**Finding the biaxial strain in the (0001) plane that gives TiNiO3 (R3c) a chosen mean nearest-neighbour distance**

Using PBE in VASP 6.6.1, we vary the biaxial strain in the (0001) plane for TiNiO3 (R3c) until its mean nearest-neighbour distance comes to 1.902 Å, within 0.001 Å. The set of possible settings is limited to -2, -1, 0, +1 and +2 %.

Starting at -2 %, we get 1.897 Å.

The current result is too low. We know that stretching a crystal usually moves its atoms apart, so we move to -1 %, and the value there is 1.902 Å. That is within the tolerance, which ends the search after two runs.